# Adjusting the biaxial strain in the (0001) plane to reach a target mean nearest-neighbour distance in LiLa2FeO6 (R-3)

The task is to find the biaxial strain in the (0001) plane at which LiLa2FeO6 (R-3) has a mean nearest-neighbour distance of 1.9887 Å, within 0.0010 Å. For this, calculations are made with PBEsol in VASP. Runs are restricted to a fixed set of settings, namely -2.4, -1.2, 0, +1.2 and +2.4 %.

A value of 1.9636 Å is found in the first run, which is made at -2.4 %. The result obtained so far is too low. This can be corrected by using the fact that stretching a crystal usually moves its atoms apart. On that basis -1.2 % is chosen, giving 1.9687 Å. The next setting is found with a straight line through the last two runs, which meets the target at about +3.5 %. At +2.4 %, the nearest setting available, a value of 1.9893 Å is obtained. The difference from the target, 1.9887 Å, is now within the tolerance, so the search can be ended.